# Matching a target lattice parameter c within crystals of space group I-42d that contain sulfur

Among 10 crystals of space group I-42d that contain sulfur, one with a lattice parameter c of 10.635 Å is sought. The tolerance is 0.060 Å. Calculations use LDA in GPAW and cover one candidate per run. Known mean atomic masses of the candidates:

| candidate | mean atomic mass (u) |
|---|---|
| GaCuS2 | 49.35 |
| AgGaS2 | 60.43 |
| SiS2 | 30.74 |
| LiGaS2 | 35.20 |
| AlCuS2 | 38.66 |
| AlAgS2 | 49.74 |
| GaAuS2 | 82.70 |
| SnS2 | 60.94 |
| GeS2 | 45.58 |
| CuBS2 | 34.62 |

Guide for the search: earlier results for crystals of space group I-42d that contain sulfur. In these, the lattice parameter c is mostly larger where the mean atomic mass is higher.

SiS2 is calculated first. It gives 8.640 Å. Since the value is too low, GaAuS2 follows. Its mean atomic mass of 82.70 u is higher. The calculation gives 10.652 Å. The calculation for GaAuS2 gives 10.652 Å. The target is met after two runs.